Among 9 crystals of space group P3m1, I am looking for one with a mean nearest-neighbour distance of 2.416 Å, within 0.010 Å. I calculate the mean nearest-neighbour distance one candidate at a time with PBE+D3(BJ) in VASP 6.6.1.

The following table lists the known mean atomic mass for each candidate.

| candidate | mean atomic mass (u) |
|---|---|
| Mo4Te4Se3S | 96.93 |
| NbPt2Te5Se | 133.34 |
| HfPbN2 | 103.43 |
| TaSbCl | 112.72 |
| Ga4In4Se5S3 | 76.83 |
| TaWMo2Se8 | 99.04 |
| ReSnSe3S | 95.65 |
| TaWMo2S8 | 67.76 |
| TiNbMo2S8 | 49.10 |

Earlier results for crystals of space group P3m1 indicate that the mean nearest-neighbour distance tends to be larger when the mean atomic mass is higher, so I chose candidates with this in mind.

First I calculated TaSbCl, and the mean nearest-neighbour distance is 2.671 Å. The value is above the target. I therefore chose Ga4In4Se5S3, with its lower mean atomic mass of 76.83 u, and got 2.525 Å. A straight line through the last two results puts the target at a mean atomic mass of about 50.04 u. Of the remaining candidates, TiNbMo2S8 comes nearest (49.10 u), and it gives 2.419 Å. This is the crystal I was looking for, so the search ends after three runs.